## Crystals of two elements: selection by effective electron mass

For 9 crystals of two elements, the question is which one reaches an effective electron mass of 0.16 mₑ within 0.01 mₑ. One candidate after another is calculated with PW91, using GPAW. The following table lists the minimum direct gap of each candidate, known from earlier calculations.

```
candidate    structure  minimum direct gap (eV)
InP        zinc blende                    0.437
GaP        zinc blende                    1.448
MgSe         rock salt                    2.435
ZnTe       zinc blende                    1.091
ZrO2          fluorite                    3.784
SrSe         rock salt                    2.842
ZnSe       zinc blende                    1.145
AlN           wurtzite                    4.067
CaSe         rock salt                    3.015
```

For crystals of two elements, earlier results indicate that the effective electron mass is mostly larger where the minimum direct gap is larger. This trend guides the choice. As a starting point, CaSe is calculated, giving an effective electron mass of 0.41 mₑ. A smaller minimum direct gap is needed after this high result, and GaP, at 1.448 eV, is calculated next, giving 0.09 mₑ. This is too low, so a crystal with a larger minimum direct gap comes next: MgSe, whose minimum direct gap is 2.435 eV. It gives 0.29 mₑ. The search ended without a match. Based on the results gathered and the rule that guided the search, the wanted crystal was expected to have a minimum direct gap between 1.448 eV and 2.435 eV, yet none of the untried candidates fell within that range. The closest result was that of GaP, at 0.09 mₑ.